# Selecting from crystals that contain tellurium by Fermi velocity

The aim is to find, among 12 crystals that contain tellurium, one with a Fermi velocity of 6.78 ×10⁵ m/s, within 0.09 ×10⁵ m/s. Candidates are calculated one after another with optB88-vdW in SIESTA.

Previous calculations provide the volume per atom for all candidates:

| candidate | structure | volume per atom (Å³) |
|---|---|---|
| Zr2TeN | P4/mmm | 19.829 |
| PtTeSe | P3m1 | 24.010 |
| HfTe2 | CdI2 type | 31.315 |
| PdTe2 | CdI2 type | 25.900 |
| SiTe2 | CdI2 type | 29.360 |
| GaAuTeSe | R3m | 26.208 |
| HgTe | NiAs type | 29.350 |
| GaAgTeSe | R3m | 26.232 |
| IrTe2 | CdI2 type | 26.162 |
| PdPtTe2 | R3m | 24.187 |
| CdSnTe2 | P4mm | 33.346 |
| CrTe2 | P-3m1 | 26.875 |

In crystals that contain tellurium, as earlier results show, the Fermi velocity mostly falls as the volume per atom rises: a larger volume per atom goes with a lower Fermi velocity. This guides the search.

1. The first candidate is CdSnTe2. Its Fermi velocity comes out as 4.45 ×10⁵ m/s.
2. Too low. The search moves to a smaller volume per atom and takes PdPtTe2 (24.187 Å³). Its result is 6.82 ×10⁵ m/s.

The result meets the target value 6.78 ×10⁵ m/s. This crystal is the one sought, found after two runs.